On locating a prescribed band gap among crystals of space group I2_12_12_1 that contain nitrogen

The following question is considered: which of 13 crystals of space group I2_12_12_1 that contain nitrogen has a band gap of 2.6 eV, within 0.1 eV? The band gap is obtained with PBEsol in VASP, one candidate after another. Values of the volume per atom are available from earlier calculations for all candidates and are summarised in the following table.

```
candidate  volume per atom (Å³)
GaInAsN                   18.38
SiGePbN4                  12.34
LaHfNO2                   13.59
AlBPN                     11.16
ZrSiGeN4                  11.07
GaSbAsN                   19.47
MgZnC2N4                  13.46
AlCuBrN                   16.21
HfSiGeN4                  10.99
SiGeSnN4                  11.78
LaTiNO2                   12.07
AsNO                      15.08
AlGaAsN                   15.80
```

The selection makes use of the observation, from earlier results for crystals of space group I2_12_12_1 that contain nitrogen, that a larger volume per atom is mostly accompanied by a smaller band gap. The search begins with AsNO, and its band gap is found to be 2.1 eV. To raise the result, a crystal with a smaller volume per atom is required, and LaHfNO2, with 13.59 Å³, is selected. It gives 2.4 eV. A straight line through the last two results places the target at a volume per atom of about 12.60 Å³. Of the candidates left, SiGePbN4 comes nearest, with 12.34 Å³, and it gives 0.5 eV. The result obtained for SiGePbN4 does not follow the expected trend and moves away from the target. Hence the volume per atom is not all that counts, and additional candidates are calculated. A crystal with a smaller volume per atom is needed because the last value is too low. The choice falls on HfSiGeN4 (volume per atom 10.99 Å³), which gives 2.7 eV. With this, the crystal that was sought has been found.